# Search over pressure for a target lattice parameter a of ZrPbSeO2 (P4/mmm)

The question addressed is at which pressure the lattice parameter a of ZrPbSeO2 (P4/mmm) reaches 4.16 Å, within 0.01 Å. This is answered by PET-OMat-S calculations in UPET. For this question, results can be obtained at 0, 3, 6 and 12 GPa only.

A first run was made at 6 GPa, giving 4.13 Å. It is known that pressure usually shortens the lattice parameters. As the current value is too low, 0 GPa is chosen for the next run, and a value of 4.18 Å is obtained. Drawing a straight line through the last two results gives about 2.4 GPa for the target. At 3 GPa, the nearest setting available, 4.15 Å was found. This agrees with the target of 4.16 Å within the tolerance. The search is therefore completed, after three runs.